The question is at which biaxial strain in the (11-20) plane the volume per atom of CrFeO3 (R32) reaches 10.11 Å³, within 0.01 Å³. It is answered by PBE calculations in Quantum ESPRESSO 7.5. No settings other than 0, +0.75, +1.5 and +2.25 % are accessible for the runs.

A starting run at 0 % yields 9.94 Å³.
It is known that stretching a crystal usually gives it more volume. With the current value too low, the search was therefore moved to +0.75 %, which gave 10.03 Å³.
Linear estimation from the last two runs points to about +1.42 %, so +1.5 % is used as the nearest setting. This yields 10.11 Å³.
Since the tolerance is satisfied, the search stops at this point, after three runs.